I ask at which strain along [0001] under uniaxial stress the density of Gd2O3 (P-3m1) reaches 8.44 g/cm³, within 0.01 g/cm³, and answer it with SevenNet-0+D3(BJ) calculations in SevenNet. I can only run calculations at the following settings: 0, +0.8, +1.6 and +2.4 %.

Beginning with 0 %, I get 8.54 g/cm³. Because stretching a crystal usually lowers its density, a value that is too high tells me which side to search. I choose +1.6 % and obtain 8.47 g/cm³. Drawing a straight line through the two latest results, I expect the target at roughly +2.29 %. The nearest setting I can use is +2.4 %. It gives 8.44 g/cm³. This is within the tolerance, so I stop here.